Target: a volume per atom of 34.1 Å³ for WCl6 (Im-3m), within 0.1 Å³, set by biaxial strain in the (001) plane. Runs use rev-vdW-DF2 in Quantum ESPRESSO 7.5. Runs can be performed at -0.5, 0, +0.5 and +1 % and at no other setting.

At 0 %, the first result is 34.5 Å³. The current value is too high. It is known that stretching a crystal usually gives it more volume, so the search moves to −0.5 % and obtains 34.2 Å³. The result is within the tolerance, so the search stops here, after two runs.